Find the biaxial strain in the (001) plane that brings the mean nearest-neighbour distance of MgGeN2 (Pna2_1) to 1.894 Å within 0.001 Å. Calculations use PET-OMAD-S in UPET. Calculations can only be run at the following settings: -2.25, -1.5, -0.75 and 0 %.

At −0.75 % the result is 1.907 Å.
The value so far is too high. Since stretching a crystal usually moves its atoms apart, the next setting to try is −1.5 %, which gives 1.901 Å.
A straight line through the last two runs reaches the target at about −2.38 %. The nearest available setting is −2.25 %, which gives 1.895 Å.
That is close enough to the target, so we stop here.